Finding the biaxial strain in the (0001) plane that gives In2SeS (P-6m2) a chosen minimum direct gap

We want to know at which biaxial strain in the (0001) plane the minimum direct gap of In2SeS (P-6m2) comes to 1.732 eV, allowing a deviation of 0.040 eV. Calculations with PBE0@PBE in GPAW give the answer. Before these calculations, the structures had been relaxed with another method, r2SCAN+D3(BJ). The set of allowed settings is limited to -2, -1, 0, +1 and +2 %.

The search begins with a run at +2 %, which gives 1.528 eV. The first run was made at an extreme setting, and the result was below the target. This leaves settings on one side only. We therefore try 0 % next and obtain 1.933 eV. Following a straight line through the last two points, the target should lie near +1.0 %. So the next run is at +1 %, the closest setting, and gives 1.736 eV. Since this is close enough to 1.732 eV, the search is complete.